# Tuning the heat capacity at 300 K of CdTe (zinc blende) by share of Cd replaced by Be

The question is which share of Cd replaced by Be brings the heat capacity at 300 K of CdTe (zinc blende) to 22.14 J/(K·mol of atoms), within 0.20 J/(K·mol of atoms). Each run uses PBEsol in Quantum ESPRESSO 7.5. Only the settings 0, 25, 75 and 100 % are available for runs.

Run one: 0 %, with 24.40 J/(K·mol of atoms). The first run used the extreme setting and gave a value that is too high, so only settings on one side remain. The next is 75 %, which gives 22.05 J/(K·mol of atoms). The result lies within tolerance, and the search is complete after two runs.